The target is a Fermi velocity of 5.70 ×10⁵ m/s for Ir (hcp), with a tolerance of 0.02 ×10⁵ m/s. The setting varied is biaxial strain in the (0001) plane. Each run is a PBEsol calculation in Quantum ESPRESSO. Runs are available only at -3, -2, -1 and 0 %.

At 0 %, the first result is 5.49 ×10⁵ m/s. The search began at the end of the range. That first value was too low. So the remaining settings all lie on one side. Next comes −1 %, which gives 5.71 ×10⁵ m/s. The result meets the target within the tolerance. No further runs are needed. By interpolation, exactly 5.70 ×10⁵ m/s corresponds to about −0.95 %.